# Tuning the transverse strain of CaHfNi4Si4 (C2/m) by strain along [100] under uniaxial stress

For CaHfNi4Si4 (C2/m), the transverse strain should reach 0.76 %, give or take 0.07 %. The setting varied is the strain along [100] under uniaxial stress, and each run uses PET-OMat-S in UPET. Runs are available only at the following settings: -2, -1, +1 and +2 %.

A first run at −1 % yields 0.36 %.

Going to −2 % is the natural next step, because the value is too low and a crystal that is stretched in one direction usually shrinks across it. The run at −2 % gives 0.73 %. That is within the tolerance of the target, so the search ends after two runs in total.